Search among crystals that contain cadmium for a target bulk modulus

Among 13 crystals that contain cadmium, a crystal is sought whose bulk modulus is 31 GPa, within 4 GPa. Each candidate is calculated in turn with PBE, using VASP 6.6.1. For each candidate, previous calculations provide the volume per atom, as shown below.

```
candidate              volume per atom (Å³)
MgZn6CdS8 (P-42m)                     21.22
CaCdAsI (Pmm2)                        39.83
MgCd3O4 (Pm-3m)                       12.91
LiCdAs (half-Heusler)                 21.26
Cd2HgS3 (P3m1)                        26.40
PrMg2Cd (Heusler)                     24.63
GaCd2Ni3 (P4/mmm)                     14.37
MgCdAg2 (Heusler)                     18.94
MgCd3 (P-6m2)                         22.40
CdPb2S3 (P-3m1)                       24.86
MgZnCd2O4 (P3m1)                      14.59
SrCaCd2 (Heusler)                     31.08
Zn3CdTe2SeS (Pmm2)                    27.06
```

Within crystals that contain cadmium, earlier data show that crystals with a larger volume per atom mostly have a lower bulk modulus. This is used to direct the search.

1. Starting with MgZn6CdS8, the result is 66 GPa.
2. This is too high, so a crystal with a larger volume per atom is taken next: Zn3CdTe2SeS, whose volume per atom is 27.06 Å³. It gives 48 GPa.
3. From a straight line through the last two points, a volume per atom of about 32.58 Å³ is expected to meet the target. SrCaCd2 comes closest at 31.08 Å³ and gives 28 GPa.

With the target at 31 GPa, this result is close enough, and the search concludes with this crystal.